The task is to find the strain along [111] under uniaxial stress that gives LaAlO3 (cubic perovskite) a band gap of 4.83 eV within 0.01 eV. Each run is an HSE06 calculation in VASP 6.6.1. The crystal structures were relaxed with PBEsol beforehand, and these calculations use those geometries. The set of possible settings is fixed: -4.5, -3, -1.5 and 0 %.

A first calculation at 0 % returns 4.89 eV. The first result, taken at the outermost setting, exceeded the target. The search can only move one way from there, so -1.5 % followed, giving 4.87 eV. Linearly, the last two runs point to about -4.5 %. The nearest setting is -4.5 %, and the calculation there gives 4.74 eV. A straight line through the last two runs reaches the target at about -2.4 %. The nearest available setting is -3 %, which gives 4.83 eV. With this result inside the tolerance, the search is complete after four runs.